The aim here is to find the pressure that gives Ge (I4_1/amd) a volume per atom of 17.98 Å³, within 0.07 Å³. I ran the calculations with PBEsol in the unnamed code. The available settings are -2, -1, 0, 0.7, 1.5, 3, 5, 7.5 and 10 GPa. No runs are possible between or beyond these values.

I started at 0 GPa, which gave 18.36 Å³. The value so far is too high. Since pressure lowers the volume per atom, I moved to 0.7 GPa, which gave 18.19 Å³. The last two runs put the target at about 1.56 GPa on a straight line. At 1.5 GPa, the nearest available setting, I got 18.02 Å³. Since this lies within the tolerance, no further runs were needed. The search took three runs in total.